### Finding the right linear thermal expansion coefficient at 300 K among crystals of space group P4/mmm

The task: among 14 crystals of space group P4/mmm, find one whose linear thermal expansion coefficient at 300 K is 15.5 ×10⁻⁶/K, within 1.0 ×10⁻⁶/K. We run PBEsol in Quantum ESPRESSO for one crystal at a time. Here is the Debye temperature of each candidate, as found in earlier calculations.

| candidate | elastic Debye temperature (K) |
|---|---|
| PdRu | 444.4 |
| ScInN2 | 621.7 |
| AgPt | 238.6 |
| ScTiN2 | 947.7 |
| CsRbBr2 | 123.5 |
| ScAlRh2 | 444.9 |
| BaSrTe2 | 190.5 |
| Y2SeS | 323.1 |
| Y2PS | 444.7 |
| Hf3TiN4 | 563.2 |
| PtIr | 345.6 |
| CsRbI2 | 100.5 |
| CsRbCl2 | 150.6 |
| ScHfN2 | 664.2 |

Earlier results for crystals of space group P4/mmm show that those with a higher Debye temperature mostly have a smaller linear thermal expansion coefficient at 300 K. We use this to guide the choice.

First candidate: Y2SeS. Its linear thermal expansion coefficient at 300 K is 12.4 ×10⁻⁶/K. The result is too low. We move to a lower Debye temperature and take AgPt (238.6 K). It gives 11.7 ×10⁻⁶/K. The rule of thumb fails for AgPt. Its result is further from the target. Other things matter besides the Debye temperature. We go on. We are below the target. So we look for a lower Debye temperature. BaSrTe2, at 190.5 K, gives 15.2 ×10⁻⁶/K. That is close enough to 15.5 ×10⁻⁶/K. This crystal is the one we wanted.